Matching a required degree of spin polarisation near the Fermi level within crystals that contain ruthenium

The target is a degree of spin polarisation near the Fermi level of 20.1 %, with a tolerance of 3.0 %, among 12 crystals that contain ruthenium. Each candidate is calculated separately with r2SCAN in the unnamed code. All geometries come from an earlier relaxation with PBE. The following list gives the mean atomic mass of each candidate, known in advance.

```json
[
  {"candidate": "Sr2TiRuO6", "structure": "P4/mmm", "mean atomic mass (u)": 42.02},
  {"candidate": "TiRu2BiO6", "structure": "R3", "mean atomic mass (u)": 55.50},
  {"candidate": "NiCu2Ru", "structure": "Cm", "mean atomic mass (u)": 71.71},
  {"candidate": "RuSnPb2O6", "structure": "P4/mmm", "mean atomic mass (u)": 73.02},
  {"candidate": "Ni3Ru3P4", "structure": "Pmm2", "mean atomic mass (u)": 60.32},
  {"candidate": "MnRu3", "structure": "Cmmm", "mean atomic mass (u)": 89.54},
  {"candidate": "Co2NiRu3", "structure": "P4/mmm", "mean atomic mass (u)": 79.96},
  {"candidate": "Fe2NiRu", "structure": "P4/mmm", "mean atomic mass (u)": 67.86},
  {"candidate": "RuBiO3", "structure": "R3m", "mean atomic mass (u)": 71.61},
  {"candidate": "Ag2Pt3Ru5", "structure": "Cmmm", "mean atomic mass (u)": 130.63},
  {"candidate": "Sr2HfRuO6", "structure": "C2/m", "mean atomic mass (u)": 55.08},
  {"candidate": "SrRuO3", "structure": "Imma", "mean atomic mass (u)": 47.34}
]
```

Earlier results for crystals that contain ruthenium show that those with a higher mean atomic mass mostly have a lower degree of spin polarisation near the Fermi level. That guides the choice of the next candidate.

The search begins with Fe2NiRu, which gives 46.7 %.

The result is above the target, so I moved to a crystal with a higher mean atomic mass, namely Co2NiRu3 at 79.96 u. It gives 20.9 %.

With this result inside the tolerance, the search is complete after two runs.